## Search over pressure for a set mean nearest-neighbour distance of Bi3Sb2Te5 (R-3m)

Aim: find the pressure at which Bi3Sb2Te5 (R-3m) has a mean nearest-neighbour distance of 3.11 Å (tolerance 0.01 Å). Method: PBEsol, run in VASP. We are restricted to 0, 1.5, 3, 4.5 and 6 GPa. Any other setting cannot be run.

At 1.5 GPa the result is 3.13 Å. As the value is too high and pressure usually brings the atoms closer together, the search moves to 4.5 GPa. This gives 3.09 Å. A straight line through the last two runs reaches the target at about 3.0 GPa. Nearest available setting is 3 GPa, which gives 3.11 Å. Inside the tolerance, so search finished. Total: three runs.